This search aimed to find the share of Ga replaced by Al that brings the formation energy of Ga3In2SbAs4 (Cm) to -0.338 eV/atom, within 0.003 eV/atom. All runs used PBE in CP2K. Only the settings 0, 33.3, 66.7 and 100 % were available for the runs.

We started at 0 %, which gave -0.268 eV/atom. After the first run at the end of the range gave too high a value, the only settings left were on one side of it. We ran 66.7 % next. The result was -0.307 eV/atom. The direction was right, but the step fell short. We went further, to 100 %, and got -0.337 eV/atom. The value was within the tolerance, so we stopped after three runs.